We want to find the strain along [11-20] under uniaxial stress at which GaInSb2 (R3m) has a density of 5.671 g/cm³, give or take 0.006 g/cm³. The runs use PBEsol in the unnamed plane-wave code. Only the settings -2, -1, 0, +1 and +2 % can be computed, and the search is restricted to these values.

At 0 %, the first calculation gives 5.628 g/cm³. The result so far is too low, and stretching a crystal usually lowers its density. On that basis the search continues with -2 %, which returns 5.682 g/cm³.

The runs at -2 % and 0 % fall on either side of the target. We therefore run at -1 %, between them, and get 5.654 g/cm³. Neither -2 % nor -1 % gives a result within the tolerance, although the target of 5.671 g/cm³ lies between them and they are adjacent among the available settings. The closer of the two is -2 %, with 5.682 g/cm³. Drawing a straight line between their results gives an estimate of about -1.6 % for the target.